Calculations with SevenNet-l3i5 in SevenNet are used to find the biaxial strain in the (001) plane at which the in-plane stress of AlGaPN (Pmm2) equals 1.372 GPa to within 0.200 GPa. No settings other than -2, -1, +1 and +2 % can be run.

The first run, at +1 %, gives 0.896 GPa. Status: the value is too low. It is known that more stretching needs more tensile stress. Setting +2 % lies on the side this indicates, and its result is 1.750 GPa. Outcome: no setting found. The results for the neighbouring settings +1 % and +2 % enclose the target, 1.372 GPa, but each lies outside the tolerance. Of the two, +2 % comes closest with 1.750 GPa, and interpolating linearly gives the target at roughly +1.6 %.